# Finding the share of N replaced by C at which Zr3HfN4 (I4/mmm) has a given density of states near the Fermi level

Find the share of N replaced by C for which the density of states near the Fermi level of Zr3HfN4 (I4/mmm) equals 0.28 states/eV per atom, within 0.01 states/eV per atom. The calculations use PBE and run in SIESTA. A calculation is possible at 0, 37.5, 50, 75 and 100 %, but at no other setting.

We start at 37.5 %. The result is 0.25 states/eV per atom.

The value is below the target. We do not yet know the direction. A second run at 0 % gives 0.30 states/eV per atom. The answer is that no available setting works. The target 0.28 states/eV per atom lies between the results of the neighbours 0 % and 37.5 %, and both are outside the tolerance. The closest is 0 %, giving 0.30 states/eV per atom. A straight line through the two results reaches the target near 15 %.